Which of 9 crystals of space group R-3 has a band gap of 3.2 eV, within 0.1 eV? We calculate the band gap with PBEsol in the unnamed plane-wave code, one candidate at a time.

The following table shows the formation energy for all candidates, known from earlier calculations.

| candidate | formation energy (eV/atom) |
|---|---|
| Li2NbBiO6 | -1.9242 |
| V6WN7 | -1.0295 |
| HfZnO3 | -2.6069 |
| CuAg4AuSn6 | -0.0410 |
| MnCdC2O6 | -1.4346 |
| Y3Pd4 | -0.9008 |
| NaSbO3 | -1.6664 |
| NbAgS3 | -0.5919 |
| Sr6Li2SbAsO12 | -2.4540 |

Among crystals of space group R-3, earlier results show the band gap mostly falling as the formation energy rises: a higher formation energy usually means a smaller band gap. This guides the search.

We start with MnCdC2O6. Its band gap is 1.7 eV. The result is below the target. We therefore pick a crystal with a lower formation energy, Sr6Li2SbAsO12 (-2.4540 eV/atom), and get 3.2 eV. This lies within the tolerance of the target, so we have found our crystal.